Which of 9 tellurium-doped crystals that contain oxygen has a gap between filled and empty levels of 1.11 eV, within 0.05 eV? The gap between filled and empty levels is calculated for one candidate at a time, with r2SCAN in VASP 6.6.1.

The table below gives the distance to the site's neighbours for each candidate. The values come from earlier calculations.

```
candidate	crystal structure	defect	mean distance to neighbours (Å)
ThSeO	P4/nmm	Te-doped, cell of 24 atoms	3.3318
WPbO4	P2_13	Te-doped, cell of 24 atoms	1.8236
LaClO	P4/nmm	Te-doped, cell of 24 atoms	3.6278
CaH2CClO3	C2/m	Te-doped, cell of 32 atoms	2.3336
CsClO3	R3m	Te-doped, cell of 35 atoms	1.8394
WO3	P6/mmm	Te-doped, cell of 24 atoms	1.9033
Sr4As2O	I4/mmm	Te-doped, cell of 35 atoms	3.4917
Al2O3	R-3c	Te-doped, cell of 40 atoms	2.2817
SnO2	P4_2/mnm	Te-doped, cell of 24 atoms	2.1414
```

Earlier results for tellurium-doped crystals that contain oxygen show that a larger distance to the site's neighbours mostly goes with a smaller gap between filled and empty levels. We use this to choose. Te-doped Al2O3 is calculated first. Its gap between filled and empty levels is 1.21 eV. This is too high, so we need a larger distance to the site's neighbours. Te-doped ThSeO has 3.3318 Å. Its result is 1.13 eV. This crystal fits. The search stops here.